This section asks which of 12 crystals that contain lanthanum reaches a density of states near the Fermi level of 1.483 states/eV per atom, to within 0.040 states/eV per atom. Candidates are calculated one by one with r2SCAN in the unnamed code.

The candidates are listed below together with their mean nearest-neighbour distance. Each value is taken from earlier calculations.

```
candidate            mean nearest-neighbour distance (Å)
La4InSnPb4 (P4/m)                                   3.17
LaPd2Ge3 (P6/mmm)                                   2.76
La2CuPd (P4/mmm)                                    3.16
La2YO2 (I4/mmm)                                     2.70
LaInAu (P-62m)                                      3.02
Ba3LaAs2 (Immm)                                     3.32
LaAl2 (cubic Laves)                                 3.04
LaCdGe (P6_3mc)                                     2.87
LaAlSi2 (P-3m1)                                     2.64
LaScPb (I4/mmm)                                     3.21
LaGa (Cmcm)                                         2.93
LaY (P3m1)                                          3.62
```

Among crystals that contain lanthanum, a larger mean nearest-neighbour distance mostly goes with a higher density of states near the Fermi level, as earlier results show. The search uses this to choose the next candidate.

1. The search starts with LaAl2, which gives 0.569 states/eV per atom.
2. Being below the target, this calls for a candidate with a larger mean nearest-neighbour distance. Ba3LaAs2, at 3.32 Å, gives 0.759 states/eV per atom.
3. A result that is too low calls for a larger mean nearest-neighbour distance. The candidate LaY has 3.62 Å. It yields 1.494 states/eV per atom.

The target was 1.483 states/eV per atom, and this result lies within the tolerance. This crystal is therefore the one that was sought.